The aim here is to find, among 14 films that contain cobalt, one with a density of states near the Fermi level of 1.26 states/eV per atom to within 0.05 states/eV per atom. Each candidate gets its own PBE calculation in VASP, one after the other.

For each candidate, the mean nearest-neighbour distance is known from calculations done before. The values are:

| candidate | crystal structure | film | mean nearest-neighbour distance (Å) |
|---|---|---|---|
| AlGaCoRu(110) | P4mm | 4.2 Å | 2.4651 |
| Co3Ir(110) | Cmc2_1 | 8.7 Å | 2.4667 |
| Ti3Co2Mo(110) | Fmm2 | 6.4 Å | 2.4217 |
| CoNi2Si6(11-20) | P-3m1 | 3.8 Å | 2.3031 |
| Co4Rh(10-10) | – | 11 Å, Rh at the surface | 2.4711 |
| Co5Pt2(111) | – | 14 Å, Pt at the surface | 2.4720 |
| TiCoSi(100) | Pnma | 6.1 Å | 2.3060 |
| ZrCoP2(100) | P4/nmm | 3.6 Å | 2.2920 |
| AlCo2Si2(0001) | P-3m1 | 13.9 Å | 2.3135 |
| FeCoNi(11-20) | P3m1 | 8.0 Å | 2.3940 |
| CoNiCu(110) | I4mm | 8.8 Å | 2.4362 |
| CoRu2Sn(110) | Heusler | 4.4 Å | 2.5122 |
| CoIrRu2(100) | I4/mmm | 3.7 Å | 2.4415 |
| Al2CoNi2(010) | Imm2 | 7.0 Å | 2.4178 |

For films that contain cobalt, past results suggest that a higher density of states near the Fermi level usually comes with a larger mean nearest-neighbour distance. We pick candidates with that in mind.

We began with FeCoNi(11-20), whose density of states near the Fermi level comes out at 0.94 states/eV per atom. The result is below the target, so the next pick has a larger mean nearest-neighbour distance. That is CoIrRu2(100), with 2.4415 Å, and it gives 2.03 states/eV per atom. Going by a linear estimate from the last two results, the target lies at a mean nearest-neighbour distance of about 2.4079 Å. The best match left is Al2CoNi2(010) at 2.4178 Å, giving 1.15 states/eV per atom. Drawing a straight line through the two latest results, the target should sit at a mean nearest-neighbour distance of roughly 2.4208 Å. Among those left, Ti3Co2Mo(110) is nearest at 2.4217 Å. Its result is 1.26 states/eV per atom. This is the one we were looking for, found after four runs.